We search for the biaxial strain in the (010) plane that brings the strain normal to the plane of CoRuSn2 (P2_1) to 0.7 %, with a tolerance of 0.1 %. Each run uses SevenNet-0 in SevenNet 0.13.0. The choice of settings is limited to -1, -0.5, +0.5 and +1 %.

We start at +0.5 % and obtain -0.8 %. It is known that a crystal that is stretched in a plane usually gets thinner across it. The value so far is too low, so the next run uses -1 %, with a result of 1.4 %. The last two runs define a line that meets the target near -0.52 %. Running at -0.5 %, the nearest setting, gives 0.7 %. This meets the target of 0.7 % within the tolerance, and the search stops.